Calculations with PBEsol, run in FLEUR MaX-R8.1, were set up to find the biaxial strain in its plane at which the minimum direct gap of LiBiCl4 (single layer) reached 3.021 eV, give or take 0.007 eV. The atomic positions and cells came from an earlier relaxation with PBE. Only a fixed set of settings was available for the simulations: -1.5, -0.75, 0, +0.75 and +1.5 %.

The first run, at 0 %, gave 3.057 eV.

Too high, and with only one point the direction was unknown. A second run at +0.75 % gave 3.022 eV. The value was within the tolerance of the target, which ended the search after two runs.